### Screening crystals that contain niobium for a specified density

To find which of 12 crystals that contain niobium reaches a density of 6.8 g/cm³ within 0.2 g/cm³, the density is calculated for one candidate after another with revTPSS in VASP.

The mean atomic mass of each candidate is already known and is listed below.

```
candidate                  mean atomic mass (u)
Nb4Co4SiGe3 (P-43m)                          71
TaNbC2 (P-3m1)                               74
Nb2VC3 (P-3m1)                               45
NbTl3Se4 (I-43m)                            128
BaNbO3 (cubic perovskite)                    56
ZrNb2N3 (I4/mmm)                             53
NbAl3 (I4/mmm)                               43
NbMo2 (I4/mmm)                               95
NbCo2 (cubic Laves)                          70
Nb3Co3Ru5Mo (Pmm2)                           88
Sr2LaNbO6 (I4/m)                             50
HfNbSi (Ima2)                               100
```

Among crystals that contain niobium, a higher mean atomic mass mostly goes with a higher density, according to earlier results. The search uses this.

1. Starting with Nb3Co3Ru5Mo gives a density of 10.6 g/cm³.
2. The result exceeds the target. Next is a crystal with a lower mean atomic mass, NbAl3 (43 u), which gives 4.6 g/cm³.
3. The straight line through the last two results reaches the target at a mean atomic mass of about 60 u, and BaNbO3 (56 u) is closest among those left. It gives 6.7 g/cm³.

This is the crystal sought, and the search ends.